The target is a minimum direct gap of 1.020 eV for PtTe2 (single layer), with a tolerance of 0.020 eV. The setting varied is biaxial strain in its plane. Each run is a PBE calculation in FLEUR MaX-R8.1. The geometries used here come from an earlier relaxation with PBEsol. Calculations can be run at 0, +1, +2 and +4 % and at no other settings.

First run: 1.104 eV at 0 %. The search began at the end of the range. That first value was too high. So the remaining settings all lie on one side. Next comes +1 %, which gives 1.018 eV. That is within the allowed distance from 1.020 eV. The search is complete. Interpolation between the runs puts an exact value of 1.020 eV at about +0.98 %.